The density of AlInTeSe (P3m1) is to be brought to 4.69 g/cm³, within 0.01 g/cm³, by choosing the biaxial strain in the (0001) plane. Each run is a rev-vdW-DF2 calculation in VASP. The available settings are -0.8, 0, +0.8 and +1.6 %. Runs cannot be performed anywhere else.

The first run, at 0 %, gives 4.74 g/cm³.

The current result is too high. Given that stretching a crystal usually lowers its density, +1.6 % is the sensible next choice, and it yields 4.64 g/cm³.

Linearly, the target would lie at about +0.80 %. The closest setting available is +0.8 %. It gives 4.69 g/cm³.

That is close enough to the target, so we stop here.